I want to find the biaxial strain in the (001) plane at which the density of Mg4Te3S (Cm) reaches 3.560 g/cm³, within 0.005 g/cm³, using PET-OMAD-S calculations in UPET 0.3.1. My runs have to be done at one of -1.5, -0.75, 0, +0.75 and +1.5 %.

Run 1 at 0 %: 3.514 g/cm³.

Result is too low. From physics, stretching a crystal usually lowers its density. Next I ran -1.5 %, and it gave 3.562 g/cm³.

Close enough to 3.560 g/cm³. Search done.

Exactly 3.560 g/cm³ would come at about -1.438 %, interpolating between runs.